The question addressed here is which of 12 crystals of three elements reaches an effective electron mass of 0.237 mₑ, allowing a deviation of 0.020 mₑ. Candidates were calculated singly with PBEsol in VASP 6.6.1.

The minimum direct gap of each candidate is known from earlier calculations and is listed in the table below.

```
candidate         minimum direct gap (eV)
LaAlP2 (P3m1)                         0.9
Ba2MgO3 (P-3m1)                       2.3
Al4CO4 (Cmc2_1)                       3.9
Zn3Cd2S5 (R3m)                        1.4
Pb2TeS5 (C2/c)                        0.8
Zn4Te3Se (P-4m2)                      1.1
Ta4Ag2O11 (R-3c)                      2.3
Rb4HfSe4 (P-43m)                      2.5
ZnGe2O5 (Cmcm)                        1.7
CsGaF4 (I-4m2)                        5.7
Ga2InN3 (R3)                          0.8
MgCdTe2 (R3m)                         1.3
```

Within crystals of three elements, the minimum direct gap and the effective electron mass have mostly risen together in earlier results, those with a larger minimum direct gap having a larger effective electron mass. The next candidate is chosen accordingly. Starting with Rb4HfSe4, the result is 0.374 mₑ. The next candidate is Zn3Cd2S5, selected for its smaller minimum direct gap of 1.4 eV, since the previous value was too high. Its result is 0.145 mₑ. The last two results define a straight line. It reaches the target at a minimum direct gap of about 1.8 eV. Among those left, ZnGe2O5 is closest, at 1.7 eV, and gives 0.239 mₑ. This crystal meets the target within the tolerance and is the one sought.